Effective hole mass search among crystals that contain cadmium

Goal: an effective hole mass of 0.608 mₑ, within 0.080 mₑ, among 13 crystals that contain cadmium. Method PBE, program unnamed, one crystal per run.

From earlier calculations, band gap is already available for each candidate:

\begin{tabular}{lrr}
\hline
candidate & structure & band gap (eV) \\
\hline
Mg3Cd3Se2S4 & P3m1 & 1.7 \\
Li4CdP2 & R-3m & 0.7 \\
Zn3Cd3Se2S4 & P3m1 & 1.1 \\
MgZnCdHgSe4 & Aem2 & 0.6 \\
Mg4Cd3O7 & C2/m & 0.9 \\
Cd2Sb2O7 & C2/m & 0.9 \\
Ba2Cd2BiAsF2 & P4mm & 0.5 \\
NbVZnCdO7 & P1 & 2.9 \\
CdSeO4 & Cmcm & 1.8 \\
Cd2AgCCl & P4/mmm & 0.7 \\
Zn2Cd2SeS3 & P3m1 & 0.6 \\
CdTe & wurtzite & 0.6 \\
Mg3CdO4 & P3m1 & 1.3 \\
\hline
\end{tabular}

Guide for the search: in earlier results for crystals that contain cadmium, effective hole mass mostly rises with band gap, a larger band gap going with a larger effective hole mass.

1. Run 1, Mg3CdO4: effective hole mass 1.212 mₑ.
2. Too high, so the search moves to a smaller band gap. Li4CdP2, with 0.7 eV, gives 0.644 mₑ.

Result for Li4CdP2: 0.644 mₑ. Within tolerance. Search ends.